Maximum zone-centre phonon frequency without LO shift of crystals that contain ruthenium: selection of a candidate

The maximum zone-centre phonon frequency without LO shift of 11 crystals that contain ruthenium is calculated one candidate after another with PET-OMat-S in UPET, until one is within 20 cm⁻¹ of 207 cm⁻¹.

For each candidate, the mean nearest-neighbour distance is already known from earlier calculations and is shown in the table.

\begin{tabular}{lr}
\hline
candidate & mean nearest-neighbour distance (Å) \\
\hline
TiRu2BiO6 (R3) & 2.04 \\
CoNi2RuSi8 (Cm) & 2.34 \\
VRuSi (half-Heusler) & 2.47 \\
Al4NiIrRu2 (R-3m) & 2.54 \\
CoRuSiGe (Pm) & 2.39 \\
CoRu7 (Im-3m) & 2.63 \\
ScRu3C (Pm-3m) & 2.21 \\
Ca2TiRuO6 (P4/mmm) & 2.10 \\
Ru2PbAs2H2O10 (C2/m) & 1.65 \\
Al4Co4NiRu (P4/mmm) & 2.48 \\
TiTaAlRu (P4mm) & 2.70 \\
\hline
\end{tabular}

The choice was guided by earlier results for crystals that contain ruthenium, in which a larger mean nearest-neighbour distance mostly comes with a lower maximum zone-centre phonon frequency without LO shift.

Starting with Ca2TiRuO6, the calculated maximum zone-centre phonon frequency without LO shift is 804 cm⁻¹.

The value exceeds the target. Next is CoNi2RuSi8, whose mean nearest-neighbour distance is larger, at 2.34 Å. The result is 372 cm⁻¹.

Too high a value calls for a larger mean nearest-neighbour distance. The next candidate, VRuSi with 2.47 Å, gives 274 cm⁻¹.

From the last two results, a linear estimate gives roughly 2.56 Å for the mean nearest-neighbour distance. The candidate left that comes nearest is Al4NiIrRu2 (2.54 Å). It gives 355 cm⁻¹.

For Al4NiIrRu2, the result moved away from the target despite the rule of thumb. This indicates that mean nearest-neighbour distance alone is not decisive. Because the result is too high, CoRu7 is calculated next, as its mean nearest-neighbour distance of 2.63 Å is larger. It gives 209 cm⁻¹.

Since the result agrees with 207 cm⁻¹, this crystal is the one that was looked for.